Using pressure to adjust the lattice parameter a of VGaGe2 (R3m)

Our task is to find the pressure that brings the lattice parameter a of VGaGe2 (R3m) to 2.7872 Å, within 0.0010 Å. Each trial is a calculation with PBE+D3(BJ), run in VASP. Runs can only be made at 0, 1, 2 and 3 GPa.

A first calculation at 0 GPa gives 2.8097 Å. Here the result is too high. Since pressure usually shortens the lattice parameters, we can tell where to look rather than guess. The next run uses 1 GPa, and it yields 2.8016 Å. Following the straight line through the last two runs leads to about 2.8 GPa. So the next run is at 3 GPa, which yields 2.7868 Å. That is close enough to 2.7872 Å, and we can stop here.